# Screening crystals of three elements for a target minimum direct gap

The task is to identify, among 12 crystals of three elements, a crystal whose minimum direct gap equals 1.69 eV within 0.10 eV. Calculations are performed with mBJ in VASP 6.6.1 for one candidate at a time. All calculations start from crystal structures that had been relaxed beforehand with rev-vdW-DF2.

To guide the search, we use the mean atomic mass, which is known for each candidate and is shown below.

```
candidate        mean atomic mass (u)
ZnGeO2 (Cmc2_1)                 42.50
GeSnO2 (Cm)                     55.83
ZnSnO2 (P2_1/m)                 54.02
AlBN2 (Pmm2)                    16.45
B3PN2 (Cm)                      15.24
WMo3Se8 (Imm2)                  91.95
WMo3S8 (Imm2)                   60.68
Mg3GeO4 (Cm)                    26.19
Ge2TeS (R3m)                    76.23
InBN2 (Pmm2)                    38.41
ZnSnO2 (P4mm)                   54.02
AlPN2 (C2/m)                    21.49
```

The choice of candidate follows a trend seen in earlier results for crystals of three elements: where the mean atomic mass is higher, the minimum direct gap is mostly smaller.

1. The calculation for Mg3GeO4, the first candidate, yields 3.65 eV.
2. This is too high, so the next candidate should have a higher mean atomic mass. We choose Ge2TeS, whose mean atomic mass is 76.23 u, and obtain 0.79 eV.
3. From the last two results on a straight line, the target lies at about 60.48 u in mean atomic mass. The run on WMo3S8 (60.68 u) gives 1.64 eV.

That agrees with the target of 1.69 eV closely enough, so this is the crystal in question, and the search stops.